The question is at which share of Ti replaced by Nb the density of TiMnP2 (P-3m1) comes to 5.16 g/cm³, within 0.06 g/cm³. It was answered by calculations with PBE using the unnamed plane-wave code. Calculations can be performed only at the following settings: 0, 33.3, 66.7 and 100 %.

Initially, a value of 4.75 g/cm³ was obtained at 0 %. Since the first run, at the outermost setting, gave too low a value, only one direction was left open. Accordingly, 66.7 % was examined next, and 5.60 g/cm³ was obtained. A straight line through the last two runs reaches the target at about 32 %. The nearest available setting, 33.3 %, gave 5.15 g/cm³. The target of 5.16 g/cm³ was thus met within the tolerance, and no further runs were made.

The calculations described above are collected in the table that follows, in the order in which they were made.

```
share replaced (%)  density (g/cm³)
0                              4.75
66.7                           5.60
33.3                           5.15
```